Finding the strain along [100] under uniaxial stress at which In2Ag9Au (Cmmm) reaches a chosen transverse strain

For In2Ag9Au (Cmmm), the question is what strain along [100] under uniaxial stress gives a transverse strain of -0.3 %, within 0.1 %. Runs at different settings were calculated in UPET 0.3.1 with PET-MAD-S 1.6. It should be kept in mind that runs are possible only at -1.6, -0.8, +0.8 and +1.6 %.

The value at -1.6 %, the first setting tried, is 0.6 %.

At this stage the value is too high. Since a crystal that is stretched in one direction usually shrinks across it, the search moved to +0.8 %, and the calculation there gave -0.3 %. This meets the target of -0.3 % within the tolerance, and the search ends.